Selecting from crystals that contain cadmium by their minimum direct gap

The aim is to find, among 10 crystals that contain cadmium, a crystal whose minimum direct gap is 1.70 eV within 0.03 eV. We calculate one candidate after another, using r2SCAN in the unnamed code.

The table below gives the formation energy for each candidate, as obtained in earlier calculations.

| candidate | structure | formation energy (eV/atom) |
|---|---|---|
| MgZn2CdTe4 | P-4m2 | -0.6724 |
| TaGaCd2As4 | Pmm2 | -0.1458 |
| CdPb3Te2Se2 | R3m | -0.5616 |
| Cd4PbSe5 | C2/m | -0.6673 |
| GaInCdO4 | R3m | -1.7234 |
| Mg2ZnCdO4 | Pm | -2.1111 |
| MgZn3Cd2Se6 | P31m | -0.8969 |
| CdPb2SeS2 | P-3m1 | -0.6758 |
| MgCd3Se2S2 | Cmm2 | -0.9795 |
| Cd6Se5S | P3m1 | -0.7691 |

Within crystals that contain cadmium, earlier results show the formation energies and minimum direct gaps mostly moving in opposite directions, with a higher formation energy usually meaning a smaller minimum direct gap. This is what guides our choice.

Starting with TaGaCd2As4, we get 0.46 eV. The value is too low. GaInCdO4 has a lower formation energy, namely -1.7234 eV/atom, so it comes next, giving 1.23 eV. Since this falls short, the next candidate should have a lower formation energy. We take Mg2ZnCdO4, with -2.1111 eV/atom, and get 1.73 eV. So this is the crystal in question, and no further candidates need to be checked.